## Finding the biaxial strain in the (100) plane that gives Ti2VCN2 (C2/m) a target mean nearest-neighbour distance

For Ti2VCN2 (C2/m), the mean nearest-neighbour distance should come to 2.048 Å, within 0.001 Å. Calculations with PBEsol in VASP 6.6.1 determine the biaxial strain in the (100) plane needed. Calculations are available only at the following settings: -1.5, -1, -0.5 and 0 %.

At 0 %, the result is 2.060 Å. The value so far is too high. Since stretching a crystal usually moves its atoms apart, the next run moves to -0.5 %, which gives 2.056 Å. A straight line through the last two runs reaches the target at about -1.50 %. The nearest available setting is -1.5 %, which gives 2.048 Å. Here the result meets the tolerance, and the search ends.